## Finding the biaxial strain in the (010) plane that gives SrHfNi4Si4 (C2/m) a chosen density

The question here is at which biaxial strain in the (010) plane the density of SrHfNi4Si4 (C2/m) comes to 7.306 g/cm³, to within 0.020 g/cm³. Calculations with PBEsol in VASP 6.6.1 are used to find it. Only the following settings can be computed: -3, -1.5, 0, +1.5 and +3 %.

At 0 %, the first calculation yields 7.046 g/cm³. We know that stretching a crystal usually lowers its density. With the current value too low, this points to -1.5 % as the next setting, and the run there gives 7.171 g/cm³. If we draw a straight line through the last two results, it meets the target near -3.1 %. We therefore run at -3 %, the closest available setting, and obtain 7.301 g/cm³. With this, the target of 7.306 g/cm³ is met within the tolerance, and we stop.